The task: find the biaxial strain in the (0001) plane at which ZrS2 (R-3m) has a maximum zone-centre phonon frequency without LO shift of 349 cm⁻¹, within 1 cm⁻¹. We use r2SCAN+D3(BJ) in the unnamed code for each run. Pick from -1, -0.5, 0, +0.5 and +1 %. Those are the only settings we can run.

The first run, at 0 %, gives 353 cm⁻¹.

This is above the target. One point alone shows no direction, so we add a run at +0.5 %. It gives 349 cm⁻¹. The run at +0.5 % gives 349 cm⁻¹, which meets the target. The search took two runs.